For 10 niobium-doped crystals that contain nitrogen, the change in volume per atom is computed one by one with r2SCAN using the unnamed plane-wave code, until a value of −0.870 % within 0.070 % is found.

For each candidate, the distance to the site's neighbours from earlier calculations is given in the table below.

```
candidate,crystal structure,defect,mean distance to neighbours (Å)
WN,P6_3/mmc,"Nb-doped, cell of 32 atoms",2.26
Zr5C3N2,R-3m,"Nb-doped, cell of 30 atoms",2.28
Zr7HfN8,C2/m,"Nb-doped, cell of 32 atoms",2.31
HfTi2CN2,Imm2,"Nb-doped, cell of 30 atoms",2.22
TiTaCN,R3m,"Nb-doped, cell of 28 atoms",2.22
SiN2,Pa-3,"Nb-doped, cell of 48 atoms",2.08
HfTi3C2N2,Pm,"Nb-doped, cell of 32 atoms",2.18
Zr3HfTiN5,R3m,"Nb-doped, cell of 40 atoms",2.27
TaMoN,P4/nmm,"Nb-doped, cell of 24 atoms",2.23
ZrHfN,Pmn2_1,"Nb-doped, cell of 24 atoms",2.23
```

The choice is guided by earlier results for niobium-doped crystals that contain nitrogen, in which the change in volume per atom is mostly smaller where the distance to the site's neighbours is larger. Starting with Nb-doped Zr3HfTiN5, the result is −0.410 %. As the value lies above the target, Nb-doped Zr5C3N2 is selected, having a larger distance to the site's neighbours of 2.28 Å. It gives −0.906 %. The crystal looked for is thus identified, its result matching the target of −0.870 %.